Using PET-MAD-S 1.6 in UPET 0.3.1, we searched for the pressure giving a lattice parameter c of 13.4156 Å for Ga2O3 (R-3c), to within 0.0070 Å. The available runs covered 0, 1.5, 3 and 6 GPa and no other settings.

At 0 GPa, the first result was 13.4542 Å.

Because pressure usually shortens the lattice parameters, and the value so far was too high, we moved to 1.5 GPa. It gave 13.4176 Å. The value was within the tolerance, which ended the search.